### Searching over the pressure for a target density in MoSi2 (I4/mmm)

Our question concerns MoSi2 (I4/mmm): for which pressure is its density equal to 6.429 g/cm³, within a tolerance of 0.020 g/cm³? We answer it by calculation, using UPET 0.3.1 with PET-OMAD-S. In the present case, a calculation can be run at 0, 3, 6 and 12 GPa only.

A first calculation is made at 0 GPa. The result is 6.343 g/cm³. The value so far is too low. We know that pressure raises the density, so the next setting to try is 3 GPa. It gives 6.437 g/cm³. The result meets the target of 6.429 g/cm³ within the tolerance, and no further runs are needed. If we interpolate between the results, we find that exactly 6.429 g/cm³ would be obtained at approximately 2.74 GPa.